This search looks among 12 crystals that contain gold for one whose elastic constant C12 is 172.3 GPa within 4.0 GPa, calculating candidates one by one with PBEsol in the unnamed plane-wave code.

For each candidate, the formation energy has already been calculated, and these values are collected in the following table.

```
candidate          formation energy (eV/atom)
AgAu2Sn (P4/mmm)                       -0.096
In2AuP3 (P3m1)                          0.006
CuAuSn2 (P-3m1)                        -0.155
Li3Au (Fm-3m)                          -0.370
CuAuPd2 (P3m1)                         -0.024
Au2PdPt (P-6m2)                         0.008
Au4W (I4/m)                             0.371
NbAu3 (P4/mmm)                         -0.140
AlCu5Au2 (I4/mmm)                      -0.113
AuPdSn4 (P4/mmm)                       -0.289
YAu (CsCl type)                        -0.872
VAu3 (P4/mmm)                          -0.042
```

For crystals that contain gold, earlier results indicate that the elastic constant C12 is mostly higher where the formation energy is higher, and the search made use of this.

1. The first calculation, for Au4W, yields 189.2 GPa.
2. The value exceeds the target, so the next candidate has a lower formation energy. This is In2AuP3, with 0.006 eV/atom, and it gives 65.6 GPa.
3. The value falls short of the target, so the next candidate has a higher formation energy. This is Au2PdPt, with 0.008 eV/atom, and it gives 174.0 GPa.

This is the crystal that was sought, and the search ends here.